At which strain along [110] under uniaxial stress does the volume per atom of BaO2 (I4/mmm) come to 17.29 Å³, within 0.01 Å³? This is answered by CHGNet 0.3.0 calculations carried out in the chgnet package. Runs are restricted to -1.5, -0.75, 0, +0.75 and +1.5 %, and no other settings can be used.

A first run is made at 0 %, giving 17.38 Å³. It is known that stretching a crystal usually gives it more volume. With the current value too high, −1.5 % was therefore chosen next, and 17.27 Å³ was obtained. Since the target falls between the values at −1.5 % and 0 %, a run at −0.75 % follows, yielding 17.32 Å³. The target of 17.29 Å³ is bracketed by the adjacent settings −1.5 % and −0.75 %, neither of which is close enough. The best available result is therefore 17.27 Å³, from −1.5 %. A straight line between the two results reaches 17.29 Å³ at approximately −1.20 %.

The runs are summarised in the following table, in order of execution.

| strain (%) | volume per atom (Å³) |
|---|---|
| 0 | 17.38 |
| −1.5 | 17.27 |
| −0.75 | 17.32 |